The strain along [111] under uniaxial stress is varied until the volume per atom of AlN (zinc blende) equals 10.372 Å³ to within 0.004 Å³. Each run is a calculation with MEAM in LAMMPS. The set of admissible settings is restricted to -0.75, 0, +0.75 and +1.5 %.

The first run, at 0 %, gives 10.397 Å³. At this stage the result is too high. It is known that stretching a crystal usually gives it more volume. The search therefore moves to −0.75 %, where the calculated value is 10.370 Å³. With 10.370 Å³ at −0.75 %, the target is reached, and no further runs are required. By interpolation between the runs, exactly 10.372 Å³ corresponds to a setting of approximately −0.694 %.